# Identifying a crystal with a prescribed Debye temperature among crystals that contain yttrium

Among 11 crystals that contain yttrium, one with a Debye temperature of 590 K within 20 K is sought. Candidates are calculated one after the other with MACE-MPA-0 using MACE 0.3.16.

Each candidate is listed below together with its mean atomic mass, which is already known.

<table>
<tr><th>candidate</th><th>structure</th><th>mean atomic mass (u)</th></tr>
<tr><td>Y3Zn2Au</td><td>P4/mmm</td><td>99.07</td></tr>
<tr><td>YAu</td><td>CsCl type</td><td>142.94</td></tr>
<tr><td>LuYSi2O7</td><td>C2</td><td>39.28</td></tr>
<tr><td>YTaNbInO8</td><td>P2</td><td>50.46</td></tr>
<tr><td>Y4HfTi2SnO14</td><td>C2/m</td><td>44.21</td></tr>
<tr><td>YNbMn2O6</td><td>Cc</td><td>38.77</td></tr>
<tr><td>YCo3Ni2</td><td>Cmmm</td><td>63.85</td></tr>
<tr><td>YScBi2O6</td><td>R3</td><td>64.78</td></tr>
<tr><td>YSc2AlN4</td><td>P1</td><td>32.73</td></tr>
<tr><td>YSc2InN4</td><td>P2/m</td><td>43.71</td></tr>
<tr><td>YScGa2O6</td><td>P2_1/c</td><td>36.93</td></tr>
</table>

Earlier results for crystals that contain yttrium show that those with a higher mean atomic mass mostly have a lower Debye temperature. This tendency guides the choice of candidates here.

As the first candidate, YSc2AlN4 is calculated, yielding a Debye temperature of 714 K. The result is above the target, which points to a crystal with a higher mean atomic mass. For YScBi2O6, with a mean atomic mass of 64.78 u, the value obtained is 338 K. A straight line through the last two results places the target at a mean atomic mass of about 43.30 u. Of the remaining candidates, YSc2InN4 comes nearest, with 43.71 u, and it gives 650 K. The straight line defined by the last two results reaches the target at a mean atomic mass of approximately 47.76 u. The next calculation is therefore made for YTaNbInO8, whose mean atomic mass of 50.46 u is closest, and gives 380 K. A linear estimate from the last two results puts the target near a mean atomic mass of 45.21 u. The closest remaining candidate is Y4HfTi2SnO14 (44.21 u), which yields 586 K. With this result, the crystal sought has been found, the target of 590 K having been met after five runs.